# CaCu2O3 (Pmmn): locating a target transverse strain as a function of strain along [100] under uniaxial stress

The strain along [100] under uniaxial stress at which the transverse strain of CaCu2O3 (Pmmn) reaches -1.098 %, within 0.100 %, is determined from r2SCAN calculations performed with the unnamed code. Only the settings -3, -1.5, +1.5 and +3 % were accessible to the calculations.

A value of -0.558 % results from the initial calculation at +1.5 %.

+3 % was tried next, because the value so far was too high and a crystal that is stretched in one direction usually shrinks across it. It gave -1.101 %. The tolerance is therefore satisfied, and the search was completed after two runs.